Matching a target electron affinity within a set of films with (010) faces that contain sulfur

13 films with (010) faces that contain sulfur are candidates. Goal: electron affinity 5.3 eV within 0.1 eV. The electron affinity of each is computed in turn with PBE in VASP. Earlier calculations give the following values of mean nearest-neighbour distance for the candidates.

```
candidate        crystal structure    film  mean nearest-neighbour distance (Å)
Mg2TeS(010)                     Cm   8.7 Å                               2.5058
GaCuSeS(010)                    Cc   7.8 Å                               2.2930
MgMnS2(010)                     Cm   3.6 Å                               2.3860
Zn3HgS4(010)                    Cm   7.9 Å                               2.3268
Zn3TeSeS(010)                   Cm   6.1 Å                               2.3908
BiSb3Te4S2(010)                 Cm   4.2 Å                               2.6551
BaSnS2(010)                 P2_1/c  18.7 Å                               2.7327
CuAgS2(010)                 P2_1/c   7.0 Å                               2.2789
Na2LaLuS4(010)                C2/m   6.1 Å                               2.6988
Pb5Se4S(010)                  Immm   6.2 Å                               2.8076
BaSeS(010)                      Cc   7.4 Å                               2.5815
Zn6Se5S(010)                    Cm   6.0 Å                               2.3947
Pb6Se5S(010)                  C2/m  19.7 Å                               2.9671
```

Guide for the choice: in earlier results on films with (010) faces that contain sulfur, those with a larger mean nearest-neighbour distance mostly had a smaller electron affinity. The first candidate is Pb5Se4S(010), with an electron affinity of 3.2 eV. That is too low. Next comes a crystal with a smaller mean nearest-neighbour distance: CuAgS2(010), at 2.2789 Å. It gives 5.3 eV. This is the crystal that was sought. The search ends.